Finding the wanted band gap among crystals of two elements

I search 15 crystals of two elements for a band gap of 5.40 eV, within 0.20 eV. Each candidate gets its own PBE+D2 calculation in ABINIT. The geometries are those relaxed with PBE, a separate step with another method. For each candidate, the mean atomic mass is already known. The table gives it.

| candidate | structure | mean atomic mass (u) |
|---|---|---|
| SnO2 | P6_222 | 50.2 |
| KS | P-62m | 35.6 |
| LiI | wurtzite | 66.9 |
| Si7C | Pmm2 | 26.1 |
| ScN | zinc blende | 29.5 |
| SiO2 | P6_222 | 20.0 |
| Al2S3 | R-3c | 30.0 |
| KO | P-62m | 27.5 |
| SiO2 | C2/c | 20.0 |
| SiO2 | rutile | 20.0 |
| InN | zinc blende | 64.4 |
| Si7Ge | Pmm2 | 33.7 |
| Si7Sn | Pmm2 | 39.4 |
| SiO2 | C222_1 | 20.0 |
| SiO2 | P3_221 | 20.0 |

Earlier results for crystals of two elements show that those with a higher mean atomic mass mostly have a smaller band gap, and I use that to guide the choice.

1. I start with SnO2, which gives 1.77 eV.
2. The value is too low. Next is KO, with a lower mean atomic mass of 27.5 u, and it gives 2.10 eV.
3. Too low, so I move to a lower mean atomic mass. SiO2 (P6_222) has 20.0 u and comes out at 5.57 eV.

That is within the tolerance, so this is the crystal the search was for.